Among 9 sheets that contain silicon, a crystal with an electron affinity of 5.503 eV ± 0.030 eV is sought. Candidates are calculated one by one with PBEsol+D3(BJ) in SIESTA 5.4.2.

Earlier calculations give the following values of the mean nearest-neighbour distance for the candidates.

| candidate | mean nearest-neighbour distance (Å) |
|---|---|
| SiGeSn2S8 | 2.4028 |
| SiGeSn2Se6S2 | 2.5019 |
| SiGeSn2Se2S6 | 2.4295 |
| Mg3SiPb2Cl18 | 2.4265 |
| Hg3SiPb2Cl18 | 2.4887 |
| SiGeSn2Se4S4 | 2.4564 |
| SiGeSn2Se8 | 2.5561 |
| Cd3SiPb2Cl18 | 2.4827 |
| Zn3SiPb2Cl18 | 2.3946 |

Earlier results for sheets that contain silicon show that those with a larger mean nearest-neighbour distance mostly have a smaller electron affinity. This guides the choice of candidates.

Run 1: SiGeSn2Se4S4, electron affinity 5.560 eV. The value is above the target. The next candidate, Cd3SiPb2Cl18, has a larger mean nearest-neighbour distance (2.4827 Å) and gives 6.199 eV. The result for Cd3SiPb2Cl18 moved away from the target, against the rule of thumb. The mean nearest-neighbour distance is therefore not all that counts. The search continues. Since the result exceeds the target, the search turns to SiGeSn2Se8, whose mean nearest-neighbour distance is larger, at 2.5561 Å. Its result is 5.511 eV. With a deviation from 5.503 eV inside the tolerance, this crystal is the one sought.